Among 11 crystals of space group C2/m, a crystal is sought whose minimum direct gap is 0.8 eV ± 0.1 eV. Candidates are calculated one by one with HSE06@PBE in GPAW. All calculations use structures previously relaxed with r2SCAN+D3(BJ). For every candidate the mean atomic mass is available in advance:

| candidate | mean atomic mass (u) |
|---|---|
| ZrHfSe4 | 97.60 |
| InTe | 121.21 |
| ZrHf2Te2S4 | 92.40 |
| AlB3N4 | 14.43 |
| BiS2 | 91.03 |
| InBr3 | 88.63 |
| TeI | 127.25 |
| NbSeSBr2 | 72.75 |
| BiTe2 | 154.73 |
| Ga2SeS | 62.62 |
| In2TeSe | 109.05 |

For crystals of space group C2/m, earlier results indicate that the minimum direct gap is mostly smaller where the mean atomic mass is higher. The search uses this as a guide.

Ga2SeS is calculated first. Its minimum direct gap is 2.0 eV. The value is above the target, which calls for a higher mean atomic mass. In2TeSe, at 109.05 u, gives 1.2 eV. From a straight line through the two latest results, the mean atomic mass sought is about 132.26 u, so TeI, whose mean atomic mass of 127.25 u is nearest among those remaining, is calculated next. It gives 1.6 eV. Deviation: the result for TeI lies further from the target, although its mean atomic mass suggested otherwise. The mean atomic mass is not decisive by itself. The search is continued. Since the value lies above the target, BiTe2 is chosen for its higher mean atomic mass of 154.73 u. It yields 0.7 eV. This is the crystal sought. The search is complete after four runs.